The aim is a band gap of 3.74 eV (tolerance 0.01 eV) for ZnS (wurtzite), to be reached by adjusting the shear strain between [1-100] and [11-20]. All runs are carried out with GPAW at the TASK level. Prior to these calculations, all structures were relaxed using HSE06. No settings other than 0, +1.2, +2.4 and +3.6 % are available for runs.

The first run, at +2.4 %, gives 3.78 eV. Too high a value is obtained, and with one run alone the direction cannot be judged. A second run at +3.6 % gives 3.74 eV. The result agrees with the target, 3.74 eV, to within the tolerance. The search is therefore stopped.